Screening of crystals of space group P3m1 by Young's modulus

Sought: a crystal among 13 crystals of space group P3m1 whose Young's modulus is 203 GPa, within 10 GPa. The Young's modulus is obtained with MACE-MPA-0 in MACE, for one candidate at a time.

Earlier calculations provide the volume per atom of every candidate. The values are shown below.

\begin{tabular}{lr}
\hline
candidate & volume per atom (Å³) \\
\hline
ZrHf2WN4 & 11.414 \\
AlGa2AsN2 & 14.452 \\
MgZn2CdSe4 & 26.188 \\
Cd4Te2SeS & 32.429 \\
CoCuSbAs & 16.532 \\
MgZnCd2S4 & 23.936 \\
Zn3HgO4 & 13.715 \\
AlGa2InSb4 & 31.293 \\
NbCo2Cu & 13.326 \\
FeCoPt & 13.245 \\
ZrTiNbN3 & 10.913 \\
Hf2SnPb3O9 & 14.540 \\
Al3SbP2 & 23.231 \\
\hline
\end{tabular}

Among crystals of space group P3m1, a larger volume per atom has mostly been found together with a lower Young's modulus in earlier results, and the selection was guided accordingly.

Zn3HgO4 is calculated first. A Young's modulus of 60 GPa is obtained.

The last value lies below the target. Moving to a smaller volume per atom, ZrTiNbN3 (10.913 Å³) is calculated, and 302 GPa is obtained.

A straight line through the last two results puts the target at a volume per atom of about 12.059 Å³. Of the remaining candidates, ZrHf2WN4 comes closest (11.414 Å³), and it gives 326 GPa.

The result for ZrHf2WN4 has moved away from the target, against the rule of thumb, so the volume per atom is not all that counts. The search is continued. A crystal with a larger volume per atom is required, as the last value is too high. NbCo2Cu, whose volume per atom is 13.326 Å³, yields 115 GPa.

A straight line through the last two results puts the target at a volume per atom of about 12.529 Å³. Of the remaining candidates, FeCoPt comes closest with 13.245 Å³, and it gives 201 GPa.

The target 203 GPa is thereby met, so this crystal was taken as the one looked for.